Using the unnamed code with r2SCAN+D3(BJ), we calculate the band gap of 15 crystals of four elements one at a time, until one reaches 4.55 eV within 0.20 eV.

For reference, we list the formation energy of each candidate. These values come from earlier calculations.

| candidate | structure | formation energy (eV/atom) |
|---|---|---|
| AlInSO2 | P1 | -1.968 |
| Na2Al3AgO6 | C2/c | -2.573 |
| ScZn2Ga3O8 | R-3m | -2.314 |
| Ba2LuSbO6 | Fm-3m | -3.019 |
| Zn6As3BrCl2 | P31m | -0.497 |
| Sr2MgMoO6 | I4/m | -2.949 |
| Zr2SiGeO8 | I-4 | -3.121 |
| Cd4Hg2Te3Se3 | P3m1 | -0.472 |
| NbWMo2S8 | Imm2 | -1.096 |
| AlGaInN3 | Cc | -0.831 |
| Al2InAsN2 | P3m1 | -0.481 |
| LuBiS2O | P4/nmm | -1.941 |
| LiAgAuSn | F-43m | -0.285 |
| TaWMoS6 | P3m1 | -1.101 |
| MgSi2GeO7 | C2 | -2.710 |

The choice is guided by what earlier results show for crystals of four elements. Within this group, a higher formation energy mostly comes with a smaller band gap.

1. We begin with Sr2MgMoO6, which gives 2.58 eV.
2. Since the value is too low, the next candidate should have a lower formation energy. We take Zr2SiGeO8, with -3.121 eV/atom, which gives 4.73 eV.

With this, the target of 4.55 eV is met, and the search among the crystals ends.